Calculations with PBE+D3(BJ) in GPAW 26.7.0 were used to determine the number of layers at which ZrS2 (CdI2 type) attains a minimum direct gap of 1.675 eV, within 0.004 eV. Within this study, runs can be made at 1, 2, 3 and 4 layers and at no other setting.

We started at 4 layers, which gives 1.590 eV. 2 layers was tried next, because the first run, made at the end of the range of settings, gave a value that was too low and left candidates on one side only. It gave 1.639 eV. Because the previous step did not go far enough, the next run was at 1 layer. It gives 1.677 eV. This lies within the tolerance, and the search for 1.675 eV ended after three runs.